At which biaxial strain in the (100) plane does NbSnSe2S2 (P2/m) have a density of 5.42 g/cm³, to within 0.01 g/cm³? We address this with PBE+D3(BJ) calculations in VASP. The set of possible settings was limited to -2.4, -1.6, -0.8 and 0 %.

The first run, at −1.6 %, gives 5.44 g/cm³. The value obtained so far is too high. Since stretching a crystal usually lowers its density, the search moves to 0 %. This run gives 5.32 g/cm³.

The runs at −1.6 % and 0 % lie on opposite sides of the target. The next setting, −0.8 %, lies between them. It yields 5.38 g/cm³. No setting meets the target of 5.42 g/cm³. The neighbouring settings −1.6 % and −0.8 % give results on either side of it, but neither lies within the tolerance. The closer of the two is −1.6 %, with 5.44 g/cm³. A straight line between the two results reaches the target at about −1.33 %.

All runs are collected in the following table. They appear in the order in which they were carried out.

<table>
<tr><th>strain (%)</th><th>density (g/cm³)</th></tr>
<tr><td>−1.6</td><td>5.44</td></tr>
<tr><td>0</td><td>5.32</td></tr>
<tr><td>−0.8</td><td>5.38</td></tr>
</table>